We look for the pressure at which B2PN (P-6m2) has a lattice parameter a of 2.8827 Å. A difference of 0.0010 Å is allowed. The runs use LDA in GPAW. We can only run the calculation at 0, 1.5, 3, 4.5 and 6 GPa. No other settings are available.

We begin with 0 GPa and obtain 2.8931 Å. With the value too high, and knowing that pressure usually shortens the lattice parameters, we choose 1.5 GPa. This run gives 2.8874 Å. The linear estimate from the last two runs is about 2.7 GPa. The closest setting we can use is 3 GPa. There the result is 2.8822 Å. The value matches 2.8827 Å within the tolerance, and no further run is needed.